### Crystals that contain iron with a prescribed volume per atom

A volume per atom of 7.91 Å³, within 0.60 Å³, is sought among 14 crystals that contain iron, calculating the candidates one by one with PBE in VASP 6.6.1. Each candidate's mean atomic mass, known beforehand, is given below.

| candidate | structure | mean atomic mass (u) |
|---|---|---|
| Fe3NiB4 | Pm | 34 |
| Ba3Fe4As4 | Pmmm | 85 |
| LaFePtSn2 | I-4m2 | 125 |
| Fe8Co5Pd3 | Cmm2 | 66 |
| ErAl8Fe2Au2 | Cmcm | 68 |
| TbAl2In2Fe | Cmcm | 83 |
| LaFePO | P4/nmm | 60 |
| Fe3AsO7 | R3m | 32 |
| FePdB2 | Amm2 | 46 |
| FeCo2Ni4Pt | P4mm | 75 |
| LuFeC4 | I4/mmm | 46 |
| FeS2 | Pnnm | 40 |
| Er2Fe2CoSn5 | Ibam | 110 |
| MnFe2Au | Pmm2 | 91 |

Among crystals that contain iron, a higher mean atomic mass has mostly come with a larger volume per atom in earlier results, which guides the selection.

The first candidate is FeCo2Ni4Pt, with a volume per atom of 11.67 Å³.

Since the result is too high, LaFePO is taken next, with its lower mean atomic mass of 60 u. It gives 16.42 Å³.

Against expectation from the mean atomic mass, the result for LaFePO lies further from the target. Further candidates follow. Since the result lies above the target, the next candidate should have a lower mean atomic mass. The choice is Fe3NiB4 (34 u), giving 7.94 Å³.

This is the crystal in question, and no further candidates need be examined.